### Identifying a crystal with a prescribed formation energy among crystals of space group R-3m

The aim is to identify which of 10 crystals of space group R-3m has a formation energy of -0.6053 eV/atom, to within 0.1000 eV/atom. The formation energy is calculated with SevenNet-l3i5 in SevenNet 0.13.0, one candidate at a time.

The table below gives the mean atomic mass of the candidates, known before the search begins.

| candidate | mean atomic mass (u) |
|---|---|
| NbVC2 | 42.0 |
| Mg2Sc3AlO8 | 24.2 |
| Zr2Hf2TiS10 | 60.5 |
| Li2Pd3SO8 | 35.2 |
| Ta8C5 | 116.0 |
| In3Cu | 102.0 |
| Li3AgH4F8 | 17.8 |
| MgO | 20.2 |
| Hf5SiN8 | 73.8 |
| NiIr | 125.5 |

For crystals of space group R-3m, previous results suggest that the mean atomic mass and the formation energy tend to rise together: those with a higher mean atomic mass mostly have a higher formation energy. This serves as a guide in the present search.

The calculation for Mg2Sc3AlO8, taken first, gives -3.1657 eV/atom. To raise the result, a candidate with a higher mean atomic mass is selected, namely Ta8C5 (116.0 u). It yields -0.5995 eV/atom. With this result, the crystal sought has been found, the target of -0.6053 eV/atom having been met after two runs.